The task is to find which of 15 films with (100) faces that contain oxygen has an electron affinity of 5.748 eV, within 0.200 eV. We shall calculate the electron affinity with PBE in GPAW, taking one candidate after another. Note for beginners: the structures were not relaxed with the same method. That step was done beforehand with PBEsol. Before we begin, it helps to look at the band gap of each candidate, known from earlier calculations.

```
candidate     crystal structure                     film  band gap (eV)
PbO2(100)                  Pbcn                    5.1 Å            0.5
TiO2(100)                rutile                    4.6 Å            3.2
VSbO4(100)                I-4m2                    3.9 Å            2.4
GeO2(100)              P4_12_12                    7.4 Å            2.7
ZrO2(100)              P4_2/nmc                   14.3 Å            3.3
GaPO4(100)                  I-4                    7.4 Å            3.2
CsCNO(100)                 Pnma                   11.7 Å            4.4
Hf2SO3(100)                   –   10 Å, S at the surface            1.5
GaInO3(100)                C2/m                   12.7 Å            1.8
TiWO4(100)                 Imm2                    8.0 Å            0.3
TiGeO4(100)                Cmmm                    9.6 Å            1.1
Hf2SeO3(100)                  –  10 Å, Se at the surface            0.8
BAsO4(100)                  I-4                    4.5 Å            2.8
SiGeO4(100)              Pmn2_1                    8.4 Å            1.2
Ta2O5(100)                 Pmmn                    3.8 Å            2.8
```

A helpful pattern from earlier results on films with (100) faces that contain oxygen is that a larger band gap usually comes with a smaller electron affinity. We follow it when choosing.

We start with CsCNO(100), whose electron affinity comes out as 1.407 eV.

Since the value is too low, we look for a smaller band gap. PbO2(100) has 0.5 eV, and its result is 6.720 eV.

If we draw a straight line through the last two results, the target falls at a band gap of roughly 1.2 eV. The closest remaining candidate is SiGeO4(100) (1.2 eV), which gives 5.674 eV.

This is within the tolerance, so this crystal is the one we were looking for.